# TiN (rock salt): adjusting share of N replaced by C to obtain a required transverse speed of sound

At which share of N replaced by C does the transverse speed of sound of TiN (rock salt) reach 4.834 km/s, within 0.050 km/s? This is determined here through GFN1-xTB calculations in tblite. Calculations are available only at the following settings: 0, 25, 50, 75 and 100 %.

A first calculation is made at 0 %, with the result 4.302 km/s. An extreme setting was used for the first run, and the resulting value fell short of the target. The remaining settings all lie on one side of it. Of these, 25 % came next and gave 4.662 km/s. Moving further in the same direction, the next run is made at 50 %, with the result 4.930 km/s. Between 25 % and 50 %, two neighbouring settings, the result passes through the target of 4.834 km/s. Neither setting, however, gives a value within the tolerance, so the search finds no match. The nearest value is 4.930 km/s, obtained with 50 %. Interpolating linearly gives an estimate of about 41 % for the target.